# Finding a target maximum zone-centre phonon frequency without LO shift among crystals of space group P-4m2

Using LDA in SIESTA 5.4.2, I compute the maximum zone-centre phonon frequency without LO shift of one candidate after another among 11 crystals of space group P-4m2 until one is at 573.6 cm⁻¹ to within 10.0 cm⁻¹.

From earlier calculations I already have the bulk modulus of each candidate:

| candidate | bulk modulus (GPa) |
|---|---|
| GaInAs2 | 65.0 |
| GaInP2 | 76.9 |
| LiAgSnN2 | 106.5 |
| AlTlSb2 | 46.8 |
| FeCoTe2 | 50.8 |
| GaAlSb2 | 56.1 |
| In2BiAs | 47.5 |
| CdCoO2 | 130.9 |
| LiAgGeN2 | 120.2 |
| Na2MgZnAs2 | 44.7 |
| LiAgPbN2 | 94.8 |

Among crystals of space group P-4m2, a higher bulk modulus has mostly gone with a higher maximum zone-centre phonon frequency without LO shift in earlier results, so I let that guide the choice.

Starting with LiAgGeN2, I get a maximum zone-centre phonon frequency without LO shift of 713.4 cm⁻¹. Too high. I moved to LiAgPbN2, whose bulk modulus is lower (94.8 GPa), and got 467.9 cm⁻¹. The linear estimate from the last two results is a bulk modulus of about 105.7 GPa. The closest remaining candidate is LiAgSnN2, at 106.5 GPa, which gives 576.6 cm⁻¹. This is within tolerance, so the search ends here after three runs.